Among 11 crystals of space group R3m, we are looking for one with a mean nearest-neighbour distance of 2.05 Å, within 0.03 Å. We compute the mean nearest-neighbour distance for one crystal after another, using PBEsol in VASP.

To guide the choice we have the mean atomic mass for all candidates, as listed here.

| candidate | mean atomic mass (u) |
|---|---|
| Hf2InC | 120.95 |
| MgAlInO4 | 32.87 |
| Sn4SeS7 | 64.85 |
| Hf2Nb2CrN5 | 66.48 |
| SiSn3 | 96.05 |
| ZrAgTeSe | 101.42 |
| ZnCd4Se2S3 | 76.91 |
| TaGe2B | 84.25 |
| Sb2CS | 71.90 |
| ZnHg4S5 | 102.80 |
| Al7P3N4 | 24.13 |

Earlier results for crystals of space group R3m show that those with a higher mean atomic mass mostly have a larger mean nearest-neighbour distance, and we use this to guide the choice.

1. We start with ZrAgTeSe, and its mean nearest-neighbour distance comes out as 2.80 Å.
2. The result exceeds the target, so a lower mean atomic mass is needed. Al7P3N4 has 24.13 u and gives 2.03 Å.

This is the crystal we were looking for, so the search ends here.